This search looks among 8 crystals that contain gallium for one whose formation energy is −0.30 eV/atom within 0.07 eV/atom, calculating candidates one by one with PBEsol+D3(BJ) in SIESTA. The mean nearest-neighbour distance of each candidate is known from earlier calculations and is listed in the following table.

```
candidate         mean nearest-neighbour distance (Å)
Ga3AlAs4 (P-43m)                                2.446
GaInSb2 (P3m1)                                  2.683
GaCuSe2 (I-42d)                                 2.397
AlGa2InO6 (Cm)                                  1.863
Ga2O3 (R-3c)                                    1.932
Ga4SbAs2P (Amm2)                                2.424
GaInH6N2F6 (Cm)                                 1.478
Ga4SbAsP2 (R3m)                                 2.399
```

Since earlier results for crystals that contain gallium show a larger mean nearest-neighbour distance mostly accompanying a higher formation energy, the search among them relied on this tendency.

For the first candidate, Ga4SbAsP2, the calculation gives −0.21 eV/atom.

The result is above the target, so GaCuSe2, with a smaller mean nearest-neighbour distance of 2.397 Å, is calculated next and gives −0.33 eV/atom.

That places it within the tolerance, and the search concludes after two runs.